Our aim was to tune the strain along [0001] under uniaxial stress until the volume per atom of NiIrSi4 (R-3m) came within 0.005 Å³ of 14.038 Å³. All runs were done in SIESTA with LDA. The calculations could be done at -0.8, 0, +0.8 and +1.6 % only.

At −0.8 %, the result is 13.948 Å³. So far the value is too low. We know that stretching a crystal usually gives it more volume, so the next step was 0 %, which gave 13.982 Å³. Following a straight line through the two latest points, the target should be at roughly +1.32 %. At +1.6 %, the closest setting available, we get 14.041 Å³. We stopped here, since this result is within the tolerance. In total the search took three runs.